Goal: a minimum direct gap of 1.77 eV (within 0.03 eV) for Al2TeSe (R3m), to be reached by adjusting the number of layers. All runs used PBE+D3(BJ) in Quantum ESPRESSO. We could run the calculations at 1, 2, 3 and 4 layers, and at no other settings.

A first calculation at 3 layers gave 1.57 eV.

Since the value was too low and one run gave no direction, the next run was placed at 2 layers. Result: 1.76 eV.

This result was close enough to the target of 1.77 eV, within the tolerance, and the search was finished.